**Search over biaxial strain in the (010) plane for a prescribed density of MnFe4Ni11 (Cm)**

At which biaxial strain in the (010) plane does the density of MnFe4Ni11 (Cm) come to 8.411 g/cm³ within 0.010 g/cm³? This was determined from a series of MACE-MPA-0 calculations performed with MACE 0.3.16. Runs are available at -1.2, 0, +1.2 and +2.4 % and at no other settings.

Starting at -1.2 %, we obtain 8.576 g/cm³. Because stretching a crystal usually lowers its density, a result that is too high points towards 0 %. The calculation at that setting gives 8.489 g/cm³.

The last two values, joined by a straight line, point to about +1.1 %. Since +1.2 % is the closest available setting, it was used next and gives 8.409 g/cm³. As this falls within the tolerance, the search stops, having taken three runs in total.